# Finding the wanted minimum direct gap among crystals of space group Cm

The task is to find, among 9 crystals of space group Cm, a crystal with a minimum direct gap of 1.68 eV, to within 0.05 eV. Each candidate is calculated separately with PBEsol in VASP 6.6.1. The following table gives the mean nearest-neighbour distance of the candidates, taken from earlier calculations.

```
candidate	mean nearest-neighbour distance (Å)
GaB3P4	2.0011
ZrHfPb2Se6	2.5890
Ag2HgSiTe3O	2.2837
Al2GaIn3N6	1.9607
Y3Sc2Ga3N8	2.0438
AlGa4BP6	2.2247
Al3Ga2BN6	1.7873
AlGa2SbAs2	2.4830
HfW2SnN4O4	1.9274
```

For crystals of space group Cm, earlier results link a larger mean nearest-neighbour distance to a smaller minimum direct gap in most cases. The choice of candidates follows this rule. The first candidate is AlGa4BP6. Its minimum direct gap comes out as 0.52 eV. The value is too low. HfW2SnN4O4, with a smaller mean nearest-neighbour distance of 1.9274 Å, comes next and gives 1.70 eV. This crystal is the one that was looked for, and the search ends.